Here is how I found the biaxial strain in the (001) plane at which TaNb3O8 (Pmmm) has a volume per atom of 11.855 Å³, to within 0.010 Å³. All runs were done with PBEsol in VASP 6.6.1. The settings open to us are 0, +0.5, +1 and +1.5 %, and no other values can be run.

At 0 %, the first calculation came out at 11.662 Å³.

The value so far was too low, and since stretching a crystal usually gives it more volume, the next setting had to lie on the side that corrects this. I chose +0.5 %, which gave 11.755 Å³.

Drawing a straight line through the last two results puts the target at roughly +1.04 %. The closest setting I could use was +1 %, and there the result was 11.849 Å³.

Since this lies within the tolerance, the search was complete after three runs.